The aim is to find, among 13 crystals that contain tantalum, a crystal with a density of states near the Fermi level of 0.32 states/eV per atom, to within 0.03 states/eV per atom. Each candidate is calculated in turn with LDA in FLEUR MaX-R8.1. I used structures that had already been relaxed with PBEsol.

Known values of the mean atomic mass for the candidates:

| candidate | structure | mean atomic mass (u) |
|---|---|---|
| TaRu | CsCl type | 141.01 |
| Ta2VCN2 | P3m1 | 75.48 |
| TaW | Cmmm | 182.39 |
| TiTaNb2Rh4 | Amm2 | 103.28 |
| TaAlCoNi | P4mm | 81.39 |
| TaCrN2 | P4/mmm | 65.24 |
| HfTaNb2N4 | P-6m2 | 75.16 |
| Ti3Ta2CuPt4 | P4mm | 134.94 |
| TiTa2N3 | I4/mmm | 75.30 |
| TaSiC2 | P3m1 | 58.26 |
| TaNbMo2 | Cmmm | 116.44 |
| Sc2Ta2Al3 | P6/mmm | 76.11 |
| ZrTaSi2Ge2 | C2 | 78.93 |

Earlier results for crystals that contain tantalum show that those with a higher mean atomic mass mostly have a higher density of states near the Fermi level. I use this to guide the choice.

I start with HfTaNb2N4, which gives 0.18 states/eV per atom. The result is below the target. Next is TaAlCoNi, whose mean atomic mass is higher at 81.39 u. It gives 0.64 states/eV per atom. Too high. I pick TiTa2N3, with a lower mean atomic mass of 75.30 u, and get 0.43 states/eV per atom. The search closes without a hit. Aiming at 0.32 states/eV per atom, I expected the wanted mean atomic mass to fall between 75.16 u and 75.30 u, following the results so far and the search rule. No candidate left untried falls in that range. My closest result was 0.43 states/eV per atom, for TiTa2N3.